# Finding the strain along [11-20] under uniaxial stress at which FeI2 (CdI2 type) reaches a target density

Calculations with r2SCAN+rVV10 in VASP 6.6.1 are used to determine the strain along [11-20] under uniaxial stress at which the density of FeI2 (CdI2 type) equals 5.483 g/cm³, within a tolerance of 0.004 g/cm³. Calculations can be carried out only at the following settings: -1, 0, +1 and +2 %.

Starting at 0 %, the value comes out as 5.511 g/cm³.

Because the current value is too high and stretching a crystal usually lowers its density, the setting is moved accordingly. The run at +1 % gives 5.483 g/cm³.

This result lies within the tolerance of the target, and the search ends here.